### Biaxial strain in the (0001) plane as a means to set the mean nearest-neighbour distance of MoTeSe (P-6m2)

For MoTeSe (P-6m2), the mean nearest-neighbour distance is to reach 2.6279 Å, within 0.0010 Å. The biaxial strain in the (0001) plane needed for this is found with PBE+D3(BJ) calculations in VASP 6.6.1. The calculations cover only the settings -1, 0, +1 and +2 %.

At 0 %, the first run gives 2.6251 Å. The result so far is too low. Since stretching a crystal usually moves its atoms apart, the next setting is +2 %. It gives 2.6382 Å.

The results at 0 % and +2 % enclose the target. The next run is at +1 %, which lies between them. It gives 2.6315 Å. Between 0 % and +1 % there is no further setting. The target of 2.6279 Å falls between their results, but neither lies within the tolerance. So the search stops here. The closer one is 0 %, giving 2.6251 Å. A linear estimate places the target at about +0.4 %.